A maximum atomic spin moment of 0.89 μB, within 0.10 μB, is the target of this search among 8 films with (10-10) faces. For each candidate, the maximum atomic spin moment is obtained from a separate r2SCAN calculation in the unnamed plane-wave code. These calculations were performed on structures that had already been relaxed at the PBEsol level. Below, each candidate is listed with its density of states near the Fermi level from earlier calculations.

| candidate | crystal structure | film | DOS within 0.2 eV of the Fermi level (states/eV per atom) |
|---|---|---|---|
| MnFe2(10-10) | P-3m1 | 6.8 Å | 0.828 |
| Co2Rh(10-10) | P-3m1 | 8.9 Å | 0.914 |
| Mn5Ni2Pd3Ge5(10-10) | – | 10 Å, Ni at the surface | 0.395 |
| NiPd(10-10) | R-3m | 6.1 Å | 0.774 |
| NiCu(10-10) | R-3m | 5.7 Å | 0.816 |
| MnPdGe(10-10) | – | 10 Å, Pd at the surface | 0.320 |
| Ni(10-10) | hcp | 16.9 Å | 1.519 |
| Mn2P(10-10) | P-62m | 20.8 Å | 0.661 |

Among films with (10-10) faces, earlier results show that the maximum atomic spin moment is mostly smaller where the density of states near the Fermi level is higher. The candidates are chosen with this in mind.

The calculation of Co2Rh(10-10) is carried out first and gives 2.13 μB. A higher density of states near the Fermi level is sought in the next candidate because the last result lies above the target. This leads to Ni(10-10), with 1.519 states/eV per atom, which gives 0.90 μB. The search ends here, since this crystal reaches the target of 0.89 μB within the tolerance after two runs.